I looked for the pressure that brings the lattice parameter c of LaScO3 (I4/mcm) to 8.0170 Å, within 0.0040 Å, using PBEsol in Quantum ESPRESSO. Runs are limited to 0, 2.5, 5, 7.5 and 10 GPa, and no other settings are available.

At 0 GPa, the first calculation comes out at 8.1024 Å. The value so far is too high. Since pressure usually shortens the lattice parameters, the next setting to try is 5 GPa, which gave 8.0581 Å.

Drawing a straight line through the last two results puts the target at roughly 9.6 GPa. The closest available setting, 10 GPa, gives 8.0164 Å. Good enough, as it's inside the tolerance, and the search ends there.